We look among 10 crystals of space group P1 for one with a volume per atom of 7.874 Å³, within 0.600 Å³. The candidates are calculated one after the other with PBE, using the unnamed plane-wave code.

The mean atomic mass is already known for every candidate and is listed in the table below.

```
candidate       mean atomic mass (u)
Ba2V3Tl5O12                     74.6
Ni3Si                           51.0
Ge9Sn5C6                        66.0
TiH5                             8.8
MgSi6C6                         20.4
As                              74.9
Ta3AlSn2Bi2O16                  61.7
Ta10NbAl4W                     137.1
Hf2O3                           81.0
Rb                              85.5
```

Within crystals of space group P1, earlier calculations suggest that a higher mean atomic mass usually comes with a larger volume per atom. That tendency guides which candidate is tried next.

For the first candidate, Ta3AlSn2Bi2O16, the volume per atom comes out at 11.948 Å³.

As the result lies above the target, the next choice is Ni3Si, with a lower mean atomic mass of 51.0 u. It gives 10.967 Å³.

Assuming a straight line through the last two results gives an estimated mean atomic mass of 17.3 u. Of the candidates still open, MgSi6C6, with 20.4 u, is closest. It gives 15.777 Å³.

Here the rule of thumb fails, as MgSi6C6 is further from the target. Since mean atomic mass is not all that counts, we proceed with the search. Since the value exceeds the target, the next candidate should have a lower mean atomic mass. This is TiH5, at 8.8 u, which yields 7.944 Å³.

That matches the target, 7.874 Å³, and the search ends here.